### Searching crystals of space group P3m1 that contain selenium for a crystal with the isotopically pure lattice thermal conductivity at 300 K I need

Out of 10 crystals of space group P3m1 that contain selenium, which one has an isotopically pure lattice thermal conductivity at 300 K of 3.7 W/(m K) within 0.2 W/(m K)? Candidates are calculated one at a time with PET-OMAD-S in UPET 0.3.1 to answer this.

From earlier calculations, the transverse speed of sound of each candidate is already known:

| candidate | transverse speed of sound (km/s) |
|---|---|
| BeCd2Se3 | 1.86 |
| Zn3CdSe2S2 | 2.24 |
| Cd6Te3Se2S | 1.58 |
| Zn3HgSe2S2 | 2.06 |
| Cd2HgSe3 | 1.48 |
| Zn6Te3Se2S | 2.16 |
| Zn3CdSeS3 | 2.38 |
| MgCdSeS | 1.87 |
| InCuSe2 | 1.79 |
| ZnCdSe2 | 1.89 |

Earlier results for crystals of space group P3m1 that contain selenium show that those with a higher transverse speed of sound mostly have a higher isotopically pure lattice thermal conductivity at 300 K, which helps guide the choice of the next candidate. The search begins with Zn6Te3Se2S, for which the isotopically pure lattice thermal conductivity at 300 K is 7.3 W/(m K). Being too high, this calls for a candidate with a transverse speed of sound that is lower. InCuSe2, at 1.79 km/s, gives 3.8 W/(m K). This is the one we were after, which ends the search after two runs.